There are 11 crystals of space group R-3m to choose from. We want one with a volume per atom of 8.56 Å³, give or take 0.70 Å³. We calculate one candidate at a time with PBE in Quantum ESPRESSO 7.5.

The table below gives the known mean atomic mass of every candidate.

| candidate | mean atomic mass (u) |
|---|---|
| Zn2Ag3 | 90.9 |
| ZrTiGe2 | 71.1 |
| Ca2SbF | 55.2 |
| CsNaCl2 | 56.7 |
| Hf2CO | 96.2 |
| Nb3Al4C6 | 35.3 |
| V2CN | 32.0 |
| BeAu4Se6 | 115.5 |
| Al3NO3 | 20.4 |
| CuScO2 | 35.1 |
| AgHF2 | 36.7 |

Among crystals of space group R-3m, a higher mean atomic mass mostly goes with a larger volume per atom. This is known from earlier results. It guided my choice. The search begins with CsNaCl2. Its volume per atom is 32.44 Å³. This is too high. So we pick a crystal with a lower mean atomic mass: V2CN, with 32.0 u. It gives 8.88 Å³. With 8.88 Å³, V2CN meets the target. The search took two runs in total.